The aim is to find, among 10 crystals that contain sulfur, one whose effective hole mass equals 0.784 mₑ within 0.060 mₑ. Candidates are calculated one at a time with AM05, using VASP. Structural relaxation had been carried out with r2SCAN before the present calculations. Values of band gap for all candidates, known from earlier calculations, are collected in the table below.

```
candidate    structure  band gap (eV)
AlInCdTe2S2         C2           1.15
In2HgS4            I-4           1.18
Cd4Te3S             Cm           0.37
K3SbS4           I-43m           2.26
Ag3PS3             R3c           1.20
Cu3PS3             R3c           1.16
TlAgS             Pnma           0.40
Cd8Te6SeS         Pmm2           0.48
MgAg2SnS4        I-42m           0.60
Pb4TeSO10           Cm           1.66
```

Earlier results for crystals that contain sulfur link a larger band gap to a larger effective hole mass in most cases, and the candidates are chosen accordingly.

1. As the first candidate, Cd4Te3S has an effective hole mass of 0.159 mₑ.
2. To raise the result, we select AlInCdTe2S2, with a larger band gap of 1.15 eV. Its value is 0.354 mₑ.
3. The value is too low. We therefore turn to Pb4TeSO10, whose band gap is larger at 1.66 eV, and obtain 1.812 mₑ.
4. The linear estimate from the last two results places the target near a band gap of 1.30 eV. The closest remaining candidate is Ag3PS3, at 1.20 eV, which yields 0.590 mₑ.

No untried candidate has a band gap in the interval from 1.20 eV to 1.66 eV, which is where the results and the search rule locate the wanted crystal. The search therefore stops here. The nearest result was that of Ag3PS3, 0.590 mₑ.